### Which biaxial strain in the (100) plane brings SnO2 (rutile) to the wanted minimum direct gap?

We calculate the minimum direct gap of SnO2 (rutile) with r2SCAN0 in the unnamed code at several values of the biaxial strain in the (100) plane, and stop when it reaches 4.382 eV within 0.030 eV. At present the workflow accepts just the settings -3.6, -2.4, -1.2 and 0 %.

Our first run uses -2.4 % and returns 4.701 eV. We are above the target, but one result cannot show the direction. A second run at -1.2 % gives 4.530 eV. A linear estimate from the last two runs puts the target near -0.2 %. We run the nearest available setting, 0 %, and get 4.376 eV. That meets the tolerance, and the search for 4.382 eV ends here.